# Which of the crystals of space group P-3m1 that contain ruthenium has the density we want?

Calculations with PBE in Quantum ESPRESSO 7.5 are made one candidate at a time, to find which of 11 crystals of space group P-3m1 that contain ruthenium has a density of 10.010 g/cm³, within 0.300 g/cm³. The table below lists the mean atomic mass of each candidate, known beforehand.

```json
[
  {"candidate": "ZrRuN2", "mean atomic mass (u)": 55.08},
  {"candidate": "Al3Ru", "mean atomic mass (u)": 45.50},
  {"candidate": "Ni2Ru3", "mean atomic mass (u)": 84.12},
  {"candidate": "Co2RuSi6", "mean atomic mass (u)": 43.05},
  {"candidate": "Co2Ru3", "mean atomic mass (u)": 84.22},
  {"candidate": "RuMoN2", "mean atomic mass (u)": 56.26},
  {"candidate": "CoRu5", "mean atomic mass (u)": 94.05},
  {"candidate": "Co2NiRu3", "mean atomic mass (u)": 79.96},
  {"candidate": "NiRu5", "mean atomic mass (u)": 94.01},
  {"candidate": "Al3RhRu2", "mean atomic mass (u)": 64.33},
  {"candidate": "RuMo5N6", "mean atomic mass (u)": 55.41}
]
```

A useful pattern holds for crystals of space group P-3m1 that contain ruthenium in earlier results: a higher mean atomic mass mostly comes with a higher density.

To begin, RuMo5N6 is calculated. Its density is 9.191 g/cm³.

Below the target, then. Next in line is Al3RhRu2, chosen for its higher mean atomic mass of 64.33 u, and it gives 7.906 g/cm³.

Against expectation, Al3RhRu2 lands further from the target. Clearly mean atomic mass alone does not decide the outcome, and the search continues. To bring the value up, a crystal with a higher mean atomic mass is chosen: Ni2Ru3, at 84.12 u. It gives 10.111 g/cm³.

This is the crystal the search was looking for, found after three runs.